Target: a band gap of 0.70 eV for Si11Sn (P-4m2), to within 0.02 eV. Variable: biaxial strain in the (001) plane. Calculations: HSE06, VASP. Lattice parameters and atomic positions come from an earlier relaxation with PBEsol. Calculations are available only at 0, +1, +2 and +3 %.

Run 1: 0 %, result 0.85 eV. The value from the first run, taken at the outermost setting, was too high. This left one side of the range open, and +2 % was tried next, with the result 0.70 eV. This satisfies the tolerance for the target value 0.70 eV, and the search ends after two runs.